We have been determining, by calculation with r2SCAN in GPAW, which pressure gives PdTe2 (CdI2 type) a Fermi velocity of 6.9 ×10⁵ m/s to within 0.1 ×10⁵ m/s. The set of settings we were able to run comprises 0, 2, 4, 6 and 8 GPa and nothing else.

We began at 0 GPa and obtained 6.6 ×10⁵ m/s. After the first run, made at an extreme of the range, came out too low, the direction of the search was fixed, and the following run at 4 GPa produced 7.2 ×10⁵ m/s. A linear estimate from the latest two points places the target at roughly 2.0 GPa, and the run at the nearest setting, 2 GPa, returned 6.9 ×10⁵ m/s. Since this is within the tolerance, the search was complete.